Dependence of the lattice parameter c of Ga2In6Te7S (Amm2) on pressure

Calculations with PET-OMat-S in UPET 0.3.1 are used to find the pressure at which Ga2In6Te7S (Amm2) has a lattice parameter c of 11.64 Å, within 0.03 Å. Runs are restricted to 0, 1, 2 and 3 GPa.

The search is started at 0 GPa, where 12.08 Å is obtained. Because pressure usually shortens the lattice parameters, and the value so far is too high, the search was moved to 2 GPa. A value of 11.65 Å was found. With this, 11.64 Å is reached within the tolerance, and no further setting is tried.